### Screening crystals that contain calcium for a given Young's modulus

Which of 10 crystals that contain calcium has a Young's modulus of 65.5 GPa, within 6.0 GPa? We answer this by calculating the Young's modulus of one candidate after another with r2SCAN in VASP 6.6.1. The formation energy of each candidate is known from earlier calculations and is listed below.

<table>
<tr><th>candidate</th><th>formation energy (eV/atom)</th></tr>
<tr><td>Ca3CdF8 (Pm-3m)</td><td>−3.82</td></tr>
<tr><td>CaCd3F8 (Pm-3m)</td><td>−2.93</td></tr>
<tr><td>SrCa3 (Cu3Au type)</td><td>0.01</td></tr>
<tr><td>CaMgGe (half-Heusler)</td><td>−0.58</td></tr>
<tr><td>CaSn3Se4 (Pm-3m)</td><td>−0.89</td></tr>
<tr><td>CaTiO3 (cubic perovskite)</td><td>−3.43</td></tr>
<tr><td>Ca6Si2SO (C2/m)</td><td>−1.36</td></tr>
<tr><td>Ca3SiS (Imma)</td><td>−1.14</td></tr>
<tr><td>SrCaO2 (P-3m1)</td><td>−3.10</td></tr>
<tr><td>CaMgInAgSe4 (I-4)</td><td>−1.12</td></tr>
</table>

The choice of candidates follows a trend from earlier results for crystals that contain calcium: a higher formation energy mostly comes with a lower Young's modulus.

We start with Ca3CdF8, which gives 109.7 GPa.

Being above the target, the result calls for a higher formation energy. The next candidate, SrCaO2 at −3.10 eV/atom, gives 167.8 GPa.

The value for SrCaO2 lies further from the target than expected from the formation energy. This shows that the formation energy is not all that counts. The search proceeds. Since the result exceeds the target, the next candidate has a higher formation energy. This is Ca6Si2SO (−1.36 eV/atom), which gives 63.9 GPa.

It is the crystal that was looked for, and the search ends here.